Among 10 crystals of space group Cmc2_1, the aim is to find a crystal with a density of 5.56 g/cm³, within 0.10 g/cm³. The calculations use rev-vdW-DF2 in VASP and treat one candidate at a time. The mean atomic mass of each candidate is already known and is listed below.

\begin{tabular}{lr}
\hline
candidate & mean atomic mass (u) \\
\hline
HfGeTe4 & 127 \\
BrF3 & 34 \\
ScHO2 & 19 \\
SnPbO2 & 89 \\
SbAs & 98 \\
GeSnS2 & 64 \\
GeSnO2 & 56 \\
ZnGeO2 & 43 \\
SnSe & 99 \\
GeO & 44 \\
\hline
\end{tabular}

Earlier results for crystals of space group Cmc2_1 show that those with a higher mean atomic mass mostly have a higher density. This guides the choice of the next candidate.

The first result is that of SnPbO2: 8.15 g/cm³. With the value too high, a candidate with a lower mean atomic mass follows. BrF3, whose mean atomic mass is 34 u, gives 3.62 g/cm³. The last two results, joined by a straight line, point to a mean atomic mass of about 58 u. Running GeSnO2 (56 u), the nearest remaining, gives 5.62 g/cm³. The target of 5.56 g/cm³ is met by GeSnO2, with 5.62 g/cm³, after three runs.